At which biaxial strain in the (001) plane does the c-axis lattice thermal conductivity at 300 K of ZnSe (zinc blende) reach 18.86 W/(m K), within 0.30 W/(m K)? Calculations with PBEsol in VASP answer this. Only the settings -1.5, -0.75, +0.75 and +1.5 % are available for runs.

The first run, at −0.75 %, gives 19.43 W/(m K). This is too high. With only one run, the direction is not yet known, so a second run is made at +0.75 %. It gives 17.88 W/(m K). Neither of the adjacent settings −0.75 % and +0.75 % gives a result within the tolerance, although the target of 18.86 W/(m K) lies between them. The nearer one is −0.75 %, with 19.43 W/(m K). If the result varied linearly between them, the target would be reached at about −0.20 %.